### Films that contain tin: locating a crystal with a prescribed surface energy

Among 10 films that contain tin, the aim was to find one with a surface energy of 0.13 J/m² within 0.03 J/m². The surface energy was calculated for one candidate at a time with MACE-MPA-0 in MACE 0.3.16. Earlier calculations had given the mean nearest-neighbour distance of every candidate. These values are collected in the following table.

| candidate | crystal structure | film | mean nearest-neighbour distance (Å) |
|---|---|---|---|
| PtSn(11-20) | NiAs type | 8.2 Å | 2.720 |
| SnPb2Te2Se(11-20) | P-3m1 | 4.4 Å | 2.924 |
| SrSnP(110) | P4/nmm | 9.2 Å | 2.673 |
| Si6SnPb(11-20) | R3m | 8.2 Å | 2.446 |
| PbSnS2(110) | Pmc2_1 | 11.9 Å | 2.674 |
| Ge2SnO6(001) | C2/c | 5.3 Å | 1.797 |
| CuSn4(110) | Ccce | 11.1 Å | 2.710 |
| MgSnO3(0001) | R-3 | 4.8 Å | 1.956 |
| GeSnSb2(11-20) | R3m | 7.3 Å | 2.724 |
| BaSn(001) | Cmcm | 4.7 Å | 3.223 |

Among films that contain tin, earlier results showed that the surface energy was mostly lower where the mean nearest-neighbour distance was larger, and candidates were chosen accordingly.

For CuSn4(110), the first crystal calculated, the result was 0.36 J/m². The result was too high, so a crystal with a larger mean nearest-neighbour distance was chosen next: SnPb2Te2Se(11-20), with a mean nearest-neighbour distance of 2.924 Å. It gave 0.14 J/m². This crystal met the requirement, and the search ended after two runs.